The aim is to find the pressure at which the minimum direct gap of SiHCl2 (P2_1/c) equals 5.701 eV, within a tolerance of 0.010 eV. The calculations use HSE06 in the unnamed code. Relaxation of the crystal structures was carried out in advance with r2SCAN+rVV10. The set of settings at which calculations were possible is limited to 0, 2, 4 and 6 GPa.

Calculated at 6 GPa, the value is 5.540 eV. A value that is too low at an extreme setting leaves only one direction open. Accordingly, 2 GPa was examined next, and it gave 5.705 eV. With this result inside the tolerance, the search is complete after two runs.